Which of 9 crystals of space group P-3m1 has a longitudinal speed of sound of 6.09 km/s, to within 0.10 km/s? Calculations with SevenNet-0 in SevenNet 0.13.0, one candidate at a time, answer this. From previous calculations, the volume per atom of each candidate is as follows.

```
candidate,volume per atom (Å³)
YBiO3,14.812
Mg3As2,21.742
AlMo4P2C,14.260
Ba2CoCuO6,13.990
Mg3Bi2,29.119
Nb2SnO6,11.914
Mg3Sb2,26.679
HfNbN2,11.348
BaGa3Sn2,26.904
```

In earlier work on crystals of space group P-3m1, the longitudinal speed of sound has generally been lower where the volume per atom is larger, so we pick candidates with that in mind.

The search begins with BaGa3Sn2, giving 2.52 km/s. The value falls short of the target, which points to a smaller volume per atom. The next candidate is Nb2SnO6, with 11.914 Å³, giving 6.03 km/s. This is the crystal we were looking for, so the search ends here.